### Finding the biaxial strain in the (0001) plane at which Zn2SeS (P3m1) reaches a target volume per atom

The task is set for Zn2SeS (P3m1). At which biaxial strain in the (0001) plane does its volume per atom come to 20.799 Å³, within 0.020 Å³? Calculations with PBE+D3(BJ) in GPAW 26.7.0 are used to answer this. The runs are limited to -1.5, -1, -0.5 and 0 %.

A first run at 0 % gives 20.956 Å³. The present value is too high. The side to search is set by a known relation: stretching a crystal usually gives it more volume. Accordingly -0.5 % is used. It yields 20.811 Å³. The target of 20.799 Å³ is therefore reached within the tolerance. The search stops here.